I want to know at which strain along [1-100] under uniaxial stress the minimum direct gap of Al2GaInO6 (R3) reaches 3.023 eV, within 0.020 eV. I answer this with PBE calculations in the unnamed code. The available runs cover 0, +1.5, +3 and +4.5 % and nothing in between.

I start at 0 % and get 3.135 eV.

My first run used a setting at one end of the available range, and the value came out too high. That left only the settings on one side. I ran +3 % next, and it gave 2.960 eV.

By a linear estimate from the last two runs, the target lies near +1.9 %. I run the closest available setting, +1.5 %, and get 3.057 eV.

I found no setting that works. +1.5 % and +3 % are neighbouring settings, and the target of 3.023 eV lies between their results, but neither result is within the tolerance. The closer one is +1.5 %, at 3.057 eV. A straight line between the two results reaches the target at about +2.0 %.

Below is the full set of runs mentioned above, from first to last.

```
strain (%)	minimum direct gap (eV)
0	3.135
3	2.960
1.5	3.057
```